Question: at which pressure does the mean nearest-neighbour distance of In2Co (Fddd) reach 2.621 Å, within 0.003 Å? I answer it with r2SCAN calculations in the unnamed plane-wave code. Runs are possible at 0, 2.5, 5, 7.5 and 10 GPa only, so I have to work with those points.

Run 1, at 0 GPa, gives 2.657 Å. The value so far is too high. Since pressure usually brings the atoms closer together, I moved to 5 GPa, which gives 2.622 Å. That is within the tolerance, so I stop here after two runs.